## Which of the crystals that contain silicon meets a mean nearest-neighbour distance target

The search covers 15 crystals that contain silicon. Sought: a mean nearest-neighbour distance of 2.1697 Å within 0.0200 Å, calculated with PBE in SIESTA, one candidate per run. The table gives the known mean atomic mass of each candidate.

| candidate | mean atomic mass (u) |
|---|---|
| CoPdSi2 (P4mm) | 55.4 |
| HfSiO4 (C2/m) | 45.1 |
| ZrSiGe (F222) | 64.0 |
| W4Si5C3 (Cm) | 76.0 |
| BaSi2 (P4_132) | 64.5 |
| Hf3Si2 (P4/mbm) | 118.3 |
| SiSn (R-3m) | 73.4 |
| ZrHfTi2Si4 (Pm) | 59.7 |
| Si2Sn3 (R3m) | 82.5 |
| SiSn3S8 (C2) | 53.4 |
| CoNiSiGe (P2_1/m) | 54.6 |
| Mn2NiSi (F-43m) | 49.2 |
| Si11Ge3C2 (Cm) | 34.4 |
| TiCoSi (Pnma) | 45.0 |
| PdPt3Si4 (I4mm) | 100.5 |

Among crystals that contain silicon, those with a higher mean atomic mass have mostly had a larger mean nearest-neighbour distance in earlier results. The choice follows this trend. First run on CoNiSiGe: 2.3170 Å. A lower mean atomic mass should lower the result. Candidate TiCoSi (45.0 u) gives 2.3980 Å. The result for TiCoSi moved away from the target, against the rule of thumb. The mean atomic mass is not all that counts. Since the value is above the target, Si11Ge3C2 follows, with its lower mean atomic mass of 34.4 u. It gives 2.1733 Å. That matches the target within tolerance. The search ends with this crystal.